The search covers 11 crystals of the CsCl type. Target: a Fermi velocity of 4.35 ×10⁵ m/s, within 0.40 ×10⁵ m/s. Each candidate is calculated in turn, with PBE in the unnamed plane-wave code. Earlier calculations supply the volume per atom for each candidate. The table below gives them.

```
candidate,volume per atom (Å³)
InBi,29.717
AlSn,22.745
ZnPb,24.516
ScAl,19.317
CoCu,11.431
MnHg,18.365
LiMg,20.202
LiPb,22.712
GaSn,23.690
InSn,27.852
YCu,21.114
```

For crystals of the CsCl type, volume per atom and Fermi velocity tend to rise together. Earlier results show a larger volume per atom mostly paired with a higher Fermi velocity. This steers the choice.

The opening candidate, LiMg, yields 9.19 ×10⁵ m/s. That is too high. The next candidate has a smaller volume per atom: CoCu, at 11.431 Å³. It gives 3.04 ×10⁵ m/s. This undershoots. The search turns to MnHg, whose volume per atom is larger at 18.365 Å³. The result is 4.45 ×10⁵ m/s. The result matches 4.35 ×10⁵ m/s. This crystal is the answer.